We search among 15 crystals that contain selenium for one with a band gap of 0.96 eV. A difference of 0.08 eV is allowed. Each candidate is calculated in turn with SCAN in VASP. We did not relax the structures again. They had been relaxed with r2SCAN before. We start from the mean atomic mass, which is known for all candidates:

| candidate | structure | mean atomic mass (u) |
|---|---|---|
| GeSn5Se6 | C2/m | 95.0 |
| Ge3Sn2Se4S | Cm | 80.3 |
| CrGe2Se2S | Immm | 64.5 |
| LiInSe2 | Pna2_1 | 69.9 |
| ZnPtTeSe | P4/mmm | 116.8 |
| ZrTi3Se8 | C222 | 72.2 |
| AlGaAg2Se4 | I-4 | 78.5 |
| BaZrSe3 | P6_3/mmc | 93.1 |
| K2SeBr6 | Fm-3m | 70.7 |
| Pd2Bi2TeSe | P2_1 | 139.6 |
| LaSc3Se6 | Imm2 | 74.8 |
| MgZn2Se3 | P3m1 | 65.3 |
| Cd5TeSe2S2 | I-4m2 | 91.2 |
| Zn2PbTe2Se | Cm | 112.0 |
| Pd4Bi4TeSe3 | R3 | 135.5 |

We choose the next candidate with a rule from earlier results. For crystals that contain selenium, the band gap is mostly smaller when the mean atomic mass is higher.

The search begins with Pd4Bi4TeSe3, which gives 0.00 eV. This is too low. So we pick a crystal with a lower mean atomic mass: Zn2PbTe2Se, with 112.0 u. It gives 0.61 eV. Linear estimate puts the mean atomic mass at about 98.5 u, so GeSn5Se6 (95.0 u) is next. It gives 0.00 eV. The rule of thumb did not work for GeSn5Se6. Its result lies further from the target. The mean atomic mass is only part of the story. We go on. Since the result is too low, the next candidate has a lower mean atomic mass. MgZn2Se3 (65.3 u) gives 2.03 eV. The straight line through the last two results reaches the target at a mean atomic mass of about 81.0 u, and Ge3Sn2Se4S (80.3 u) is closest among those left. It gives 0.18 eV. A linear estimate through the two most recent results gives a mean atomic mass of about 74.0 u. Of the candidates still available, LaSc3Se6 lies nearest at 74.8 u, and its result is 1.01 eV. This is the crystal we want. It took six runs to find it.